For WMo3Te8 (Imm2), which biaxial strain in the (010) plane brings the volume per atom to 25.524 Å³, give or take 0.040 Å³? We find out by running r2SCAN+rVV10 in VASP. Keep in mind that the runs are limited to -0.75, 0, +0.75 and +1.5 %.

Starting at 0 %, we obtain 25.795 Å³.

The current value is too high. From physics, stretching a crystal usually gives it more volume, so the search moves on to −0.75 %. The result is 25.511 Å³. That is within the tolerance, so the search ends here after two runs.